**Matching the density of Cu2AgAu (Pmm2) to a target through the biaxial strain in the (001) plane**

Question: which biaxial strain in the (001) plane gives Cu2AgAu (Pmm2) a density of 11.89 g/cm³, to within 0.01 g/cm³? Runs with CP2K at the PBE level settle it. The possible settings are -1, -0.5, 0, +0.5 and +1 %, and no others.

Starting at 0 %, we obtain 11.77 g/cm³. The current value is too low. Stretching a crystal usually lowers its density, so -0.5 % is the next choice, and it gives 11.83 g/cm³. From a straight line through the last two runs, the estimate is -1.00 %. The run at -1 %, nearest to it, gives 11.89 g/cm³. That matches 11.89 g/cm³ within tolerance, so the search stops here, after three runs.